I looked for the biaxial strain in the (001) plane at which the minimum direct gap of SiO2 (C2) comes to 5.56 eV, within 0.01 eV, using PBE in VASP 6.6.1. Runs are possible only at -1, 0, +1 and +2 %.

Starting at -1 % gives 5.70 eV. With the first run at the limit of the range giving a value that was too high, every remaining setting lies on one side of it. Next in line was +1 %, which gave 5.56 eV. That is close enough to 5.56 eV, so no further runs are needed.